### Finding the biaxial strain in the (100) plane that gives La4TeS3O4 (Cm) a chosen mean nearest-neighbour distance

For La4TeS3O4 (Cm), we searched for the biaxial strain in the (100) plane at which the mean nearest-neighbour distance equals 2.3440 Å to within 0.0006 Å, using PET-MAD-S 1.6 as implemented in UPET. Runs could be performed only at -1, -0.5, 0, +0.5 and +1 %.

We started at -0.5 %, which gives 2.3416 Å.
Our value is too low. We know that stretching a crystal usually moves its atoms apart, so the next setting to try is 0 %, and it yields 2.3442 Å.
The result falls within the tolerance, which completes the search after two runs.
Between the runs, an interpolated estimate for exactly 2.3440 Å is about -0.038 %.